## The formation energy across crystals that contain hafnium and the choice of a candidate

In this protocol the formation energy of 17 crystals that contain hafnium is calculated one crystal after the other with PET-OMat-S in UPET 0.3.1 until one of them reaches -0.7362 eV/atom within 0.0500 eV/atom. The starting point is the mean nearest-neighbour distance of the candidates, taken from earlier calculations and given in the following table.

```
candidate    structure  mean nearest-neighbour distance (Å)
ZrHf2N4             Pm                               2.0549
ScZr2HfN        Cmc2_1                               2.3848
HfSn2Pb3S9        Cmmm                               2.6090
HfMoC2          P4/mmm                               2.2376
ZrHf5N6           P2/m                               2.2543
Hf4BS2N          P-3m1                               2.3962
HfTaNb2N4         Pmm2                               2.2176
HfWN2             P3m1                               2.0225
ZrHf2N2            R3m                               2.2764
Hf2Si           I4/mcm                               2.7318
HfTa2Si4Ge2       C222                               2.6054
CaHfAg2Sn4      P4/mmm                               3.1319
BaHfN2          P4/nmm                               2.2507
ScHfFe4          F-43m                               2.6032
Hf6TaSi7          C2/m                               2.6442
HfCoIr2Si4          Pm                               2.3711
HfNi4Sn          F-43m                               2.5753
```

The choice of candidate follows a trend seen in earlier results for crystals that contain hafnium: where the mean nearest-neighbour distance is larger, the formation energy is mostly higher as well. As the first candidate we take Hf4BS2N. Its formation energy comes out at -1.3796 eV/atom. To raise the value toward the target, a crystal with a larger mean nearest-neighbour distance is chosen next: Hf2Si, at 2.7318 Å, which gives -0.7353 eV/atom. This crystal thus meets the target within the tolerance, which concludes the search after two runs.